Determination of the biaxial strain in the (001) plane at which K2NaGaAs2 (Ibam) attains a specified minimum direct gap

At which biaxial strain in the (001) plane does the minimum direct gap of K2NaGaAs2 (Ibam) come to 0.99 eV, to within 0.01 eV? This is answered here by PBEsol calculations using VASP 6.6.1. The available settings are restricted to -3, -2, -1 and 0 %.

The initial run is carried out at -1 % and gives 0.94 eV.

This is too low. Since one run does not show which direction to take, a second run is made at -2 %, giving 0.99 eV.

The tolerance is met, and no further runs are needed. In all, two runs were made.